The target is a phonon-limited resistivity at 300 K of 5.6 μΩ cm, within 0.8 μΩ cm. The candidates are 9 crystals of space group P4/mmm. Each run uses PBEsol in the unnamed plane-wave code on one candidate. For each candidate, the Drude plasma energy is already known from previous calculations. The table collects these values.

```
candidate  Drude plasma energy (eV)
HfTiCO                         6.46
WMo2                           7.95
Al2Mo                          3.86
CoNiSi4                        5.62
Ta3In                          3.76
NbWGe4                         3.92
TiTa2Mo3                       7.56
Ta2CuW                         5.03
Ta3AlRu2                       3.99
```

Within crystals of space group P4/mmm, the phonon-limited resistivity at 300 K is mostly lower where the Drude plasma energy is higher. This rule from earlier results directs the search.

1. The first run is for Ta3In. It gives 26.5 μΩ cm.
2. Too high a value calls for a higher Drude plasma energy. The next candidate is HfTiCO, at 6.46 eV. The result is 19.2 μΩ cm.
3. This result is too high. A crystal with a higher Drude plasma energy is therefore next. This is WMo2, with a Drude plasma energy of 7.95 eV. It gives 6.1 μΩ cm.

The result matches the target of 5.6 μΩ cm within the tolerance. The search ends with this crystal.